Among 9 crystals of three elements, we look for a minimum direct gap of 1.8 eV, to within 0.1 eV, running WC in SIESTA for one candidate after another. Before the calculations, each structure was relaxed with PBEsol. Known values of mean atomic mass for the candidates are as follows.

| candidate | mean atomic mass (u) |
|---|---|
| Si3Ge3N8 (C2) | 30 |
| In2CdSe4 (spinel) | 94 |
| Mg2CdO3 (P3m1) | 35 |
| YAlS3 (Imma) | 42 |
| ZrTiO4 (Pc) | 34 |
| HfTiO4 (R-3m) | 48 |
| CdPb5Se6 (C2/m) | 135 |
| MnCr2O4 (I4_1md) | 32 |
| ScGaN2 (R-3m) | 36 |

Earlier results for crystals of three elements show that those with a higher mean atomic mass mostly have a smaller minimum direct gap. This guides the choice.

With ScGaN2 as the starting point, the result is 2.8 eV. Since the result exceeds the target, HfTiO4 follows, with a higher mean atomic mass of 48 u, and yields 1.8 eV. With a result matching 1.8 eV, this crystal is the one looked for. It took two runs.